The aim here is to find the share of Co replaced by Rh at which Al2CoRu (P4/mmm) has a volume per atom of 13.10 Å³, give or take 0.04 Å³. Each run uses HSE06 in the unnamed code. For this, the options are 0, 33.3, 66.7 and 100 %, with nothing outside that list.

At 0 %, the first result is 12.23 Å³. Run one used an extreme setting, and its value was too low. That leaves settings on one side only, and 66.7 % comes next, giving 12.84 Å³. By a linear estimate from the last two points, the target sits at about 95 %. The run at 100 %, the closest available, gives 13.09 Å³. Close enough to 13.10 Å³, so no further runs are needed.